Which of 11 crystals of space group Pnma that contain nitrogen has a band gap of 2.95 eV, within 0.10 eV, is determined with PBEsol in VASP, the band gap being calculated for one candidate at a time. The volume per atom of each candidate is known from earlier calculations and is listed below.

| candidate | volume per atom (Å³) |
|---|---|
| CsTeCN | 29.979 |
| Ta2N3 | 9.839 |
| MgAgN | 12.911 |
| Mg3AsN | 14.886 |
| CsCNO | 23.458 |
| Zr2CN | 12.293 |
| Pb3AsN | 23.435 |
| Sr3AsN | 25.791 |
| CaLiN | 13.961 |
| CsSeCN | 27.096 |
| MnCoN | 8.742 |

Earlier results for crystals of space group Pnma that contain nitrogen indicate that a larger volume per atom mostly comes with a larger band gap, and the candidates are chosen with this in mind.

For Pb3AsN, taken first, the band gap is found to be 0.00 eV.

Too low a value is obtained, so the search moves to a larger volume per atom. For CsTeCN, with 29.979 Å³, the result is 2.98 eV.

With this result, the search is concluded. This crystal meets the target.